Among 8 crystals of four elements, the search looks for one with a band gap of 3.67 eV (within 0.20 eV). Each candidate is calculated separately with HSE06 in VASP. The calculations use structures that had first been relaxed with LDA.

The table below lists the mean atomic mass of each candidate, which was known before the search began.

| candidate | mean atomic mass (u) |
|---|---|
| Ca4SiI2Br2 (P-42m) | 67 |
| YSc2AlO6 (R3) | 30 |
| Sc2AlInN4 (P2/m) | 36 |
| Al3Ga5Sb5N3 (P3m1) | 68 |
| Ba2ZrHfO6 (Fm-3m) | 64 |
| K2TaNbO6 (R3m) | 45 |
| AlGa2InO6 (R3) | 38 |
| YSc3InN5 (Cm) | 41 |

Within crystals of four elements, previous results show an opposite trend between the two properties: as the mean atomic mass increases, the band gap mostly decreases. The next candidate is chosen with this in mind.

The search starts with Ca4SiI2Br2, whose band gap turns out to be 0.87 eV.

That is below the target. The next candidate therefore has a lower mean atomic mass: K2TaNbO6, at 45 u, which gives 3.59 eV.

This is the crystal that was looked for, found after two runs.